Calculations with r2SCAN, run in VASP 6.6.1, are used here to find the pressure that brings the volume per atom of LaYMgO4 (I4mm) to 12.595 Å³ within 0.020 Å³. Here the choice is restricted: a run can be set up at 0, 2, 4 and 6 GPa, but nowhere else.

To begin with, a calculation at 0 GPa yields 12.745 Å³.

The result so far is too high, and physics points the way: pressure lowers the volume per atom. Moving accordingly to 4 GPa gives 12.434 Å³.

The last two points, joined by a straight line, suggest about 1.9 GPa. Taking the nearest setting, 2 GPa, the result is 12.585 Å³.

That is within the tolerance, so the search ends after three runs.